Which of 11 crystals that contain indium has a transverse speed of sound of 4.44 km/s, within 0.10 km/s? To answer this, the transverse speed of sound is calculated for one candidate at a time with PBEsol in VASP.

Known values of the mean atomic mass for all candidates appear in the table below.

```
candidate   structure  mean atomic mass (u)
Ga2InSbAs2      I-4m2                  87.6
In3Ni2Au         Cmmm                 109.8
In2Co          I4/mcm                  96.2
In3P2N          I-4m2                  70.1
InCuAu2        P4/mmm                 143.1
YAl2InN4         C2/m                  39.2
AlGa2In3P6         Pm                  58.1
InAlN2           R-3m                  42.5
LiIn2CuTe4        I-4                 101.3
Al2Ga3InN6         R3                  38.5
YScInN3          P2/m                  48.5
```

Earlier results for crystals that contain indium show that those with a higher mean atomic mass mostly have a lower transverse speed of sound, and this guides the choice.

Calculation begins with In3Ni2Au, which gives 2.13 km/s. Too low a result leads to InAlN2, a candidate with a lower mean atomic mass (42.5 u). The calculation gives 4.46 km/s. The result matches the target of 4.44 km/s within the tolerance, so this is the crystal that was looked for.